Among 10 films with (010) faces, one with an electron affinity of 4.21 eV, within 0.09 eV, is sought. Calculations use HSE06@PBE in GPAW, one candidate per run. The geometries used here come from an earlier relaxation with r2SCAN.

Known band gaps of the candidates, from earlier calculations, are as follows.

| candidate | crystal structure | film | band gap (eV) |
|---|---|---|---|
| Al2GaSb3(010) | Imm2 | 19.6 Å | 1.2 |
| SiGe(010) | Cm | 5.9 Å, H-capped | 2.1 |
| LiBO2(010) | P2_1/c | 10.9 Å | 6.9 |
| MgCd2Te2Se(010) | Cm | 11.2 Å | 2.4 |
| Cd4TeSeS2(010) | Cm | 4.3 Å | 3.1 |
| SrCaZn4P4(010) | C2/m | 8.0 Å | 2.0 |
| Si2GeC5(010) | Cm | 6.0 Å | 1.1 |
| HgP4(010) | P2_1/c | 15.6 Å | 1.1 |
| SiO2(010) | Cc | 4.4 Å | 7.4 |
| Au2O3(010) | Fdd2 | 12.8 Å | 1.3 |

The choice of candidate follows a trend seen in earlier results for films with (010) faces. There, a larger band gap mostly comes with a smaller electron affinity.

The search starts with SiO2(010), which gives 2.27 eV. Since the value falls short of the target, Cd4TeSeS2(010) is chosen next for its smaller band gap of 3.1 eV. Result: 3.40 eV. To raise the value, a crystal with a smaller band gap is taken: SrCaZn4P4(010), at 2.0 eV. Its result is 2.46 eV. Contrary to expectation, the result for SrCaZn4P4(010) moved away from the target. This shows that the band gap does not account for everything. The search continues from here. Since the value falls short of the target, HgP4(010) is chosen next for its smaller band gap of 1.1 eV. Result: 4.19 eV. The target of 4.21 eV is met by this crystal, and the search stops here.